Using PET-OMAD-S in UPET, I searched for the share of Ba replaced by Sr that brings the longitudinal speed of sound of BaTe (rock salt) to 3.45 km/s, within 0.01 km/s. Runs can be done at 0, 25, 50, 75 and 100 % and at no other setting.

The first run, at 0 %, gave 3.11 km/s. Starting from the extreme setting gave a result below the target, so there was only one direction left to go. I moved to 25 %, and the result was 3.26 km/s. A linear estimate from the last two runs points to about 57 %. I used 50 %, the closest available setting, and it gave 3.30 km/s. The value moved the right way, not far enough. At 75 %, further on, I got 3.45 km/s. Since this lies within the tolerance, no further runs were needed. The search took four runs in total.